The question here: at what pressure does the band gap of Li2O (antifluorite) reach 5.02 eV, within 0.01 eV? We answer it with LDA calculations in GPAW 26.7.0. Only the settings 0, 3, 6 and 9 GPa can actually be computed here.

Starting at 3 GPa, we obtain 4.93 eV.

That is too low, and one run cannot tell us which way to go, so we try 0 GPa next. It gives 4.88 eV.

Going by a straight line through the two latest runs, the target sits at about 8.4 GPa. We run at 9 GPa and obtain 5.02 eV.

This lands close enough to 5.02 eV, and we stop.